It is to be determined which of 8 sheets that contain cadmium reaches an effective electron mass of 0.50 mₑ, with a tolerance of 0.02 mₑ. The calculations are run one candidate at a time in VASP 6.6.1, with PBE.

Values of minimum direct gap, known for each candidate from previous calculations, are summarised in the following table.

| candidate | minimum direct gap (eV) |
|---|---|
| CdF2 | 3.826 |
| ZnCdBr4 | 3.275 |
| CdSnBr6 | 2.036 |
| Cd2PI | 0.597 |
| MgCdBr4 | 3.413 |
| AlInCdSe4 | 0.439 |
| ZnCdF4 | 3.877 |
| AlInCdS4 | 0.973 |

Among sheets that contain cadmium, a larger minimum direct gap has mostly been found together with a larger effective electron mass in earlier results. The choice of the next candidate was guided by this.

A first calculation for ZnCdBr4 yields 0.35 mₑ. The value lies below the target, and a candidate with a larger minimum direct gap is taken: CdF2 (3.826 eV), which gives 0.55 mₑ. The result is above the target. MgCdBr4, whose minimum direct gap is smaller (3.413 eV), is calculated next, and 0.39 mₑ is obtained. Search outcome: no match. According to the guiding rule and the values computed so far, the wanted crystal should have a minimum direct gap in the range 3.413 eV to 3.826 eV. No candidate left untested falls within this range. The closest value, 0.55 mₑ, was given by CdF2.